The following question is considered: at which biaxial strain in the (110) plane is a Fermi velocity of 3.202 ×10⁵ m/s obtained for TiCo2Ir (P4/mmm), within 0.010 ×10⁵ m/s? It is answered by calculations with PBEsol in Quantum ESPRESSO. The settings open to calculation are restricted to -1, -0.5, 0, +0.5 and +1 %.

At 0 %, the first run yields 3.090 ×10⁵ m/s. This falls short of the target, but one run alone does not reveal how the value responds to the setting. A second run at -0.5 % gives 3.148 ×10⁵ m/s.

If the last two runs are joined by a straight line, the target is reached at about -0.97 %. The nearest setting that can be used is -1 %, where the value is 3.205 ×10⁵ m/s. The deviation from the target of 3.202 ×10⁵ m/s is within the tolerance, so the search stops here, after three runs in all.